The target is a formation energy of -0.41 eV/atom, within 0.04 eV/atom, among 13 crystals that contain iridium. Each candidate is calculated separately with MACE-MPA-0 in MACE. The mean nearest-neighbour distance of the candidates, taken from earlier calculations, is listed below.

```
candidate,mean nearest-neighbour distance (Å)
Co3Ir (Cmmm),2.57
IrGe (Pnma),2.49
Ni3IrSi8 (Cmmm),2.36
Pt7IrSi8 (Pm),2.43
TiAl3Ir2 (P-3m1),2.63
LiCuIr2O6 (R3),1.92
Hf2CoIr3Si4 (C222),2.45
NiIrRu2 (I4/mmm),2.66
Ni2PtIrSi4 (Pm),2.35
ThGaIr (P-62m),2.81
Co3IrRu (I4mm),2.53
FePd2Ir (Heusler),2.69
BaMgIrO4 (I4mm),2.08
```

The choice is guided by earlier results for crystals that contain iridium: where the mean nearest-neighbour distance is larger, the formation energy is mostly higher as well.

Calculated first, Co3Ir gives 0.05 eV/atom.

This is above the target. A candidate with a smaller mean nearest-neighbour distance should help, and Ni3IrSi8 has one, at 2.36 Å. Its result is -0.39 eV/atom.

The search therefore ends here with the crystal sought.